Among 12 crystals with the rock-salt structure, the search looks for a Fermi velocity of 6.7 ×10⁵ m/s, allowing 0.4 ×10⁵ m/s. Each candidate is calculated separately with PBEsol in SIESTA. Each candidate has a volume per atom from earlier calculations. These are listed below.

```
candidate  volume per atom (Å³)
PdO                       11.08
BiS                       25.71
LaS                       24.73
InS                       22.25
MoC                       10.23
GaTe                      24.97
SnN                       14.46
CrN                        8.53
GeC                       10.49
AsTe                      25.81
CoO                        9.11
PdTe                      21.07
```

The choice of the next candidate follows a trend from earlier results for crystals with the rock-salt structure: where the volume per atom is larger, the Fermi velocity is mostly higher as well. First, PdTe is calculated. Result: 9.5 ×10⁵ m/s. The result exceeds the target. Next comes SnN, whose volume per atom is smaller at 14.46 Å³. Result: 8.2 ×10⁵ m/s. The value is too high. The candidate PdO has a smaller volume per atom, 11.08 Å³, and its result is 6.6 ×10⁵ m/s. This matches 6.7 ×10⁵ m/s within the tolerance. The search ends here.